Screening crystals of space group I-4 for a target band gap

Which of 9 crystals of space group I-4 has a band gap of 3.01 eV, to within 0.10 eV? Each candidate is calculated in turn with r2SCAN in GPAW. The crystal structures were relaxed beforehand with PBEsol. The mean atomic mass of each candidate is already known and is listed below.

| candidate | mean atomic mass (u) |
|---|---|
| LaPS4 | 50 |
| AlGaIn2Sb4 | 102 |
| Al2CdSe4 | 69 |
| MgAu2SnS4 | 83 |
| MgGaInTe4 | 103 |
| ZnGa2S4 | 48 |
| AlGaAg2S4 | 55 |
| Al4SbAs2P | 51 |
| GaInCu2Se4 | 78 |

Among crystals of space group I-4, a higher mean atomic mass has mostly gone with a smaller band gap in earlier results. The search uses this to pick the next candidate.

AlGaAg2S4 is tried first and gives 1.97 eV.

As the result is too low, the search moves to a lower mean atomic mass, choosing ZnGa2S4 (48 u). This gives 3.02 eV.

The search is complete after two runs, as this is the crystal sought.